## Setting the elastic constant C33 of GaAlN2 (P-4m2) by biaxial strain in the (001) plane

At what biaxial strain in the (001) plane does the elastic constant C33 of GaAlN2 (P-4m2) reach 259.1 GPa, within 2.0 GPa? Calculations with PBEsol in Quantum ESPRESSO answer this. The choice of setting is limited to 0, +0.8, +1.6 and +2.4 %.

At +1.6 %, the result is 243.0 GPa. The result lies below the target. Which way to move is not yet clear, so a second run follows at +2.4 %. It gives 228.5 GPa. By a linear estimate, the target lies at about +0.71 %. The closest available setting is +0.8 %, and it gives 258.3 GPa. This meets the target, 259.1 GPa, within the tolerance. The search took three runs.

Below is every run so far, listed in order of execution.

| strain (%) | C33 (GPa) |
|---|---|
| 1.6 | 243.0 |
| 2.4 | 228.5 |
| 0.8 | 258.3 |